We search 11 crystals that contain cobalt for one with a net spin moment per atom of 0.807 μB, give or take 0.030 μB, running WC in GPAW for one candidate at a time.

The densities of states near the Fermi level of the candidates come from earlier calculations and are listed below.

```
candidate          DOS within 0.2 eV of the Fermi level (states/eV per atom)
ZnCo3C (Pm-3m)                                                         0.756
CoPb (CsCl type)                                                       0.756
NbCo2Pt (P4/mmm)                                                       0.538
CoH (rock salt)                                                        0.625
CoRu (CsCl type)                                                       1.695
CoSn (CsCl type)                                                       1.010
FeCo (CsCl type)                                                       0.749
CoCu2 (CdI2 type)                                                      0.766
CoAg (CsCl type)                                                       1.105
CoAg (P4/mmm)                                                          1.195
NbCo2Ni (P4/mmm)                                                       0.655
```

The choice follows a trend from earlier results: in crystals that contain cobalt, the density of states near the Fermi level and net spin moment per atom mostly rise together, so a higher density of states near the Fermi level points to a larger net spin moment per atom. We begin the search at CoSn, which yields 0.303 μB. The result lies below the target. Next is CoAg (P4/mmm), whose density of states near the Fermi level is higher (1.195 states/eV per atom), and it yields 0.863 μB. We fit a straight line to the last two results and find a density of states near the Fermi level of about 1.177 states/eV per atom. Among the rest, CoAg (CsCl type) (1.105 states/eV per atom) is nearest. It gives 0.812 μB. That matches 0.807 μB, and the search ends with this crystal after three runs.